A scan over the share of In replaced by Al to reach a wanted volume per atom for GaIn2Se2S (Cm)

For GaIn2Se2S (Cm), we look for the share of In replaced by Al at which the volume per atom comes to 26.01 Å³ within 0.20 Å³. All runs use PBE+D3(BJ) and are done in VASP. Runs can be done at 0, 25, 50, 75 and 100 %, but not at any setting in between or beyond.

A first calculation at 0 % yields 26.81 Å³.
Starting at one end of the range gave a value above what we want. From here the search can only go one way, so we try 50 %. The result is 24.95 Å³.
From a straight line through the two latest results, the target should be reached at about 22 %. Running at 25 %, the nearest option, gives 25.92 Å³.
That meets the target of 26.01 Å³. The search is complete after three runs.